## Searching crystals of space group P-6m2 for a crystal with a given entropy at 298 K

Our aim is a crystal with an entropy at 298 K of 32.3 J/(K·mol of atoms), within 0.6 J/(K·mol of atoms), among 13 crystals of space group P-6m2. We calculate candidates one after the other with PET-OMAD-S in UPET.

The candidates and their mean nearest-neighbour distances, known from earlier calculations, appear in the table.

| candidate | mean nearest-neighbour distance (Å) |
|---|---|
| SiGe | 2.3855 |
| Ta2NbN3 | 2.2096 |
| LaScO3 | 2.1982 |
| VWN2 | 2.1078 |
| ZrTiN2 | 2.1725 |
| Ta2VN3 | 2.1508 |
| CaScGeH | 2.3649 |
| BaScGeH | 2.5132 |
| NiRh3 | 2.5736 |
| Al3Ag | 2.8001 |
| Al3Rh | 2.5915 |
| Al3Ni | 2.5417 |
| Os7Re | 2.6717 |

For crystals of space group P-6m2, earlier results show that the entropy at 298 K mostly rises with the mean nearest-neighbour distance, with a larger mean nearest-neighbour distance giving a higher entropy at 298 K. This steers the search.

Our first calculation, for CaScGeH, yields an entropy at 298 K of 26.7 J/(K·mol of atoms). Too low. We therefore turn to NiRh3, whose mean nearest-neighbour distance is larger at 2.5736 Å, and obtain 30.6 J/(K·mol of atoms). The linear estimate through the last two points is a mean nearest-neighbour distance of 2.6646 Å. The nearest candidate still open is Os7Re, with 2.6717 Å. The result is 31.8 J/(K·mol of atoms). This is the crystal in question, and the search ends after three runs.